Using PBEsol as run in VASP, calculations are performed for K2PtBr6 (P4/mnc) at several values of the biaxial strain in the (001) plane until its volume per atom lies within 0.1 Å³ of 29.9 Å³. It should be kept in mind that the runs are restricted to the settings 0, +0.75, +1.5 and +2.25 %.

The initial run is made at +1.5 % and gives 30.1 Å³.

So far the value is too high. Since stretching a crystal usually gives it more volume, the next setting should lie on the side that corrects this, and +0.75 % was chosen. It gave 29.9 Å³. The value now agrees with the target of 29.9 Å³ within the tolerance, and the search is complete after two runs.